Adjusting strain along [0001] under uniaxial stress to set the Fermi velocity of CdGeAsP (R3m)

Calculations with LDA in VASP were used to find the strain along [0001] under uniaxial stress at which the Fermi velocity of CdGeAsP (R3m) came to 3.95 ×10⁵ m/s, to within 0.01 ×10⁵ m/s. All crystals were taken in structures that had already been relaxed with PBEsol. Runs were available for -3, -2, -1 and 0 %, and only for these.

The run at 0 % came first and yielded 4.01 ×10⁵ m/s. Next came −2 %, which gave 3.95 ×10⁵ m/s. It was chosen because the first run, made at an extreme setting, had given a value that was too high, leaving settings on one side only. This was within the tolerance, and the search ended after two runs.